## Maximum zone-centre phonon frequency without LO shift among crystals of three elements

We calculate the maximum zone-centre phonon frequency without LO shift of 13 crystals of three elements one after the other with rev-vdW-DF2 in CP2K, until a value lies within 20.0 cm⁻¹ of 82.6 cm⁻¹.

Earlier calculations give the mean nearest-neighbour distance of each candidate, listed below.

| candidate | structure | mean nearest-neighbour distance (Å) |
|---|---|---|
| ZnIn2Ag | Heusler | 3.0465 |
| Zn2SeS | P-4m2 | 2.3921 |
| RbLuO2 | R-3m | 2.3362 |
| TaNbS4 | P-6m2 | 2.4754 |
| GaCuS2 | I-42d | 2.3102 |
| CsGeBr3 | cubic perovskite | 3.0106 |
| TiCoSb | half-Heusler | 2.5544 |
| GePbP2 | I-42d | 2.5132 |
| HfTiS4 | P2/m | 2.4542 |
| BaAl2Te4 | I422 | 2.7902 |
| TiAlC2 | P4/mmm | 2.1504 |
| HfTaN2 | P-3m1 | 2.2457 |
| TaNbP2 | Imm2 | 2.5368 |

Within crystals of three elements, earlier results link a larger mean nearest-neighbour distance to a lower maximum zone-centre phonon frequency without LO shift in most cases. Candidates are chosen with this in mind.

1. For TaNbP2, the first candidate, the maximum zone-centre phonon frequency without LO shift comes out at 396.7 cm⁻¹.
2. To bring the value down, ZnIn2Ag is chosen for its larger mean nearest-neighbour distance of 3.0465 Å. It yields 86.4 cm⁻¹.

With this result the crystal in question is found, after two runs.